Goal: find which of 16 crystals of space group Cm has a mean nearest-neighbour distance of 1.999 Å, within 0.030 Å. The mean nearest-neighbour distance is calculated for one candidate at a time with PBEsol in the unnamed plane-wave code.

The mean atomic mass is already known for every candidate and is listed below.

\begin{tabular}{lr}
\hline
candidate & mean atomic mass (u) \\
\hline
AlInBAs3 & 63 \\
TiNb2WS8 & 56 \\
AlGa4InAs2P4 & 58 \\
TaNb5C3N3 & 60 \\
Si9GeC2 & 29 \\
AlGa3PN3 & 39 \\
Al5In3Sb8 & 91 \\
Ga6SbAs2P3 & 65 \\
Na4Mg4SbP3 & 34 \\
NiCu2Pt & 95 \\
Si6SnC3 & 32 \\
Co3NiRuSi10 & 41 \\
Al2GaAs2P & 51 \\
ZnHgSe2 & 106 \\
ZrTi2Pb3O9 & 64 \\
GaInO3 & 47 \\
\hline
\end{tabular}

Among crystals of space group Cm, a higher mean atomic mass has mostly gone with a larger mean nearest-neighbour distance in earlier results, so that guides which candidate to try.

First candidate: Si6SnC3, with a mean nearest-neighbour distance of 1.930 Å.

To raise the result, the next crystal has a higher mean atomic mass: AlGa3PN3, at 39 u. Its calculation gives 2.007 Å.

Close enough to 1.999 Å, so this crystal is the one looked for.